At what volume per atom does the pressure of AlN (rock salt) come to -6.0 GPa, within 1.0 GPa? To find out, calculations were run with PBE+D3(BJ) in VASP. Calculations are available only at the settings 7.885, 8.016, 8.05, 8.207, 8.209, 8.421 and 8.542 Å³.

The first run, at 8.207 Å³, gives -0.2 GPa. At this stage the value was too high. It is known that a smaller volume means a higher pressure. The search therefore turned to 8.209 Å³, and the result was -0.3 GPa. The last two results, joined by a straight line, point to about 8.323 Å³. Since the nearest available setting is 8.421 Å³, the next run is made there. It gives -6.6 GPa. This meets the target of -6.0 GPa within the tolerance, and the search concludes after three runs.